From a set of 11 crystals of space group P4/mmm, a crystal with a formation energy of -1.73 eV/atom, allowing a deviation of 0.08 eV/atom, is to be found. Each candidate is calculated individually in VASP at the PBE level. The mean nearest-neighbour distance of each candidate, known from earlier calculations, is listed below.

| candidate | mean nearest-neighbour distance (Å) |
|---|---|
| TaInSn2O6 | 2.17 |
| GaAuTeSe | 2.83 |
| HfTa | 2.96 |
| Ni3PdSi8 | 2.38 |
| La2MgCdAg4 | 3.13 |
| NaBiS2 | 2.78 |
| MnHg3 | 3.08 |
| RbHf2AlO6 | 2.04 |
| CoPtSi4 | 2.36 |
| Mn3Fe4Pt | 2.46 |
| Al3Ni5Ge2 | 2.52 |

The choice of candidates is guided by earlier results for crystals of space group P4/mmm, in which a larger mean nearest-neighbour distance mostly goes with a higher formation energy.

A first calculation is made for GaAuTeSe, yielding -0.17 eV/atom. A smaller mean nearest-neighbour distance is sought in the next candidate because the last result lies above the target. This leads to TaInSn2O6, with 2.17 Å, which gives -1.68 eV/atom. This crystal is therefore accepted as the one looked for, and the search is concluded.